The goal is a formation energy of −2.7848 eV/atom, to within 0.1000 eV/atom, among 12 crystals of four elements. Candidates are calculated one after another with PBE in Quantum ESPRESSO 7.5.

Earlier calculations give the following mean nearest-neighbour distances for the candidates.

```
candidate   structure  mean nearest-neighbour distance (Å)
Na2Li2Se3O       P3m1                               2.4937
Ba2TiSnO6        Pmm2                               2.1484
NbAlCoNi         P4mm                               2.5155
AlCoCuPt         P4mm                               2.5138
Ca2ZrTiO6        Pmm2                               2.0004
Ge4Te2SeS        Pmm2                               2.7012
HfTiSn2O8        Imm2                               2.0225
CrWMoC2           R3m                               2.0615
AlGa2Sb2N       I-4m2                               2.3947
HfTi2SnO8        Imm2                               1.9798
RbIn2MoF6       Fm-3m                               2.3726
Mn2NiCuSb2        R3m                               2.5698
```

The mean nearest-neighbour distance serves as a guide here, since earlier results for crystals of four elements show that a larger mean nearest-neighbour distance mostly comes with a higher formation energy.

The first candidate is Ba2TiSnO6, with a formation energy of −2.5989 eV/atom. The result is above the target. We move to a smaller mean nearest-neighbour distance and take CrWMoC2 (2.0615 Å), which gives 0.0244 eV/atom. CrWMoC2 breaks the rule of thumb: its result lies further from the target, so more than the mean nearest-neighbour distance plays a part. Since that is too high, HfTi2SnO8, with a smaller mean nearest-neighbour distance of 1.9798 Å, is next. Result: −2.7339 eV/atom. This crystal is the one sought, and the search ends here.